**Picking one of the crystals that contain sulfur by its effective hole mass**

Which of these 10 crystals that contain sulfur has an effective hole mass of 0.710 mₑ, within 0.010 mₑ? To answer that, the candidates were calculated one at a time with LDA in Quantum ESPRESSO 7.5.

Previous calculations provide the band gap of all candidates, as follows:

| candidate | band gap (eV) |
|---|---|
| Zn5TeS4 (I-4m2) | 1.0 |
| Zn4SeS3 (P3m1) | 1.6 |
| Cd6Te3SeS2 (Cm) | 0.3 |
| SrS (rock salt) | 2.1 |
| ZrHf3Pb4S12 (Pm) | 1.0 |
| CaZnSeS (P3m1) | 1.8 |
| CdPb2S3 (P-3m1) | 0.5 |
| Zn2GeSe2S2 (P-42m) | 1.5 |
| KLaS2 (R-3m) | 2.4 |
| RbLiS (P4/nmm) | 2.9 |

For crystals that contain sulfur, earlier results suggest a trend: the band gap and the effective hole mass tend to rise together, so those with a larger band gap mostly have a larger effective hole mass. This guides which one to pick.

The search begins with CdPb2S3. Its effective hole mass is 0.429 mₑ. The value is too low. Going to a larger band gap leads to Zn2GeSe2S2 at 1.5 eV, which gives 0.344 mₑ. The rule of thumb did not hold for Zn2GeSe2S2, whose value moved away from the target. The band gap is only part of the picture, and the search goes on. Since the value falls short, the next candidate is RbLiS, whose band gap of 2.9 eV is larger. The result is 0.981 mₑ. A linear estimate from the last two runs gives a band gap of roughly 2.3 eV. The nearest crystal still available is KLaS2 (2.4 eV), with a result of 0.715 mₑ. This crystal is the answer, since its result is within the tolerance of the target.